Finding the thickness of a film with (010) faces that gives Nb2AsP (Imm2) its target mean nearest-neighbour distance

This search fixes the thickness of a film with (010) faces for which Nb2AsP (Imm2) reaches a mean nearest-neighbour distance of 2.506 Å, give or take 0.001 Å. Calculations: PBEsol, the unnamed code. The only settings we can calculate are 5.1, 8.5, 11.9 and 15.3 Å.

The run at 11.9 Å gives 2.514 Å. The result lies above the target. To find out which way to go, we run at 5.1 Å and get 2.497 Å. The runs at 5.1 Å and 11.9 Å enclose the target. At 8.5 Å, between the two, we obtain 2.506 Å. The value is close enough to 2.506 Å, so the search closes after three runs.